Here the search runs over 11 point defects in crystals that contain arsenic. The aim is a change in volume per atom of -3.00 %, within 0.20 %, and each candidate is calculated separately with GFN1-xTB in tblite 0.8.0.

The following table gives, for each candidate, the distance to the site's neighbours obtained in earlier calculations.

```
candidate    crystal structure                      defect  mean distance to neighbours (Å)
AlGa5As6                  P3m1  Ge-doped, cell of 36 atoms                             2.53
Al2Ga2InAs5                R3m                    16.7% Sn                             2.68
In2AsP                     R3m  Se-doped, cell of 28 atoms                             2.68
In5As2P3                 I-4m2                      10% Si                             2.26
AlGa2As3                  P3m1                    4.17% Bi                             2.61
Al4GaAs5                    Cm                    8.33% Cd                             2.69
Al5Ga2As7                   C2  Si-doped, cell of 28 atoms                             2.36
B3AsN2                      Cm  Be-doped, cell of 36 atoms                             1.62
Al3Ga4SbAs6              I-4m2                     8.33% C                             2.10
In4SbAs3                 P-43m  Sn-doped, cell of 32 atoms                             2.77
In5AsP4                    R3m                     8.33% S                             2.60
```

Earlier results for point defects in crystals that contain arsenic show that those with a larger distance to the site's neighbours mostly have a larger change in volume per atom. This guides the choice of the next candidate.

First we calculate In5AsP4 with 8.33% S, which gives 0.69 %. Too high. Following the rule of thumb, we choose Al3Ga4SbAs6 with 8.33% C, whose distance to the site's neighbours of 2.10 Å is smaller, and find -4.23 %. By a linear estimate the target should lie at a distance to the site's neighbours of about 2.23 Å. No remaining candidate is closer than In5As2P3 with 10% Si, at 2.26 Å, and its result is -3.07 %. Its result lies within the tolerance of the target, so this is the crystal sought, found after three runs.